At which biaxial strain in the (010) plane does the density of CuAg11Sn4 (Fmm2) come to 10.181 g/cm³, within 0.020 g/cm³? We answer this with PET-OMAD-S calculations in UPET 0.3.1. Calculations are available only at -3, -1.5, 0, +1.5 and +3 %.

At 0 %, the first calculation yields 10.075 g/cm³.

It is known that stretching a crystal usually lowers its density. As the result was too low, the search moved to -3 % and obtained 10.232 g/cm³.

Drawing a straight line through the last two results gives about -2.0 % for the target. At -1.5 %, the nearest setting available, the result is 10.176 g/cm³.

This result lies within the tolerance, which ends the search after three runs.